We look for a density of states near the Fermi level of 0.39 states/eV per atom, within 0.02 states/eV per atom, among 15 films with (010) faces. Each candidate is calculated separately. The method is PBE, the program VASP. For each candidate, earlier calculations provide the mean nearest-neighbour distance. The following table collects them.

| candidate | crystal structure | film | mean nearest-neighbour distance (Å) |
|---|---|---|---|
| TiIrSi2(010) | Pmc2_1 | 4.7 Å | 2.44 |
| FeCo(010) | Cmmm | 8.1 Å | 2.41 |
| Al2NiAg(010) | C2/m | 5.7 Å | 2.51 |
| NiPdSi2(010) | Pmc2_1 | 5.9 Å | 2.35 |
| Ni2PdPtSi4(010) | – | 12 Å, Pd at the surface | 2.34 |
| Ni3P2Cl2(010) | C2/m | 6.3 Å | 2.19 |
| PdPtSi2(010) | Pmc2_1 | 18.2 Å | 2.43 |
| ZrHfWN3(010) | Imm2 | 6.7 Å | 2.17 |
| HfTi3N4(010) | C2/m | 7.7 Å | 2.04 |
| CoNiSiGe(010) | Pmc2_1 | 17.8 Å | 2.29 |
| ZrTiC2(010) | Pmmn | 6.8 Å | 2.20 |
| ZrHf4N5(010) | Immm | 6.8 Å | 2.21 |
| TiPtSi2(010) | Pmc2_1 | 9.4 Å | 2.42 |
| Al2Mo(010) | Cmmm | 6.1 Å | 2.67 |
| TiAlAs(010) | Fdd2 | 11.1 Å | 2.62 |

The mean nearest-neighbour distance helps us here. In earlier results for films with (010) faces, crystals with a larger mean nearest-neighbour distance mostly also had a higher density of states near the Fermi level.

First we calculate TiPtSi2(010). Its density of states near the Fermi level is 0.57 states/eV per atom. The value is above the target. Next comes ZrHf4N5(010), whose mean nearest-neighbour distance is smaller at 2.21 Å. The result is 0.38 states/eV per atom. This crystal meets the target of 0.39 states/eV per atom. The search ends after two runs.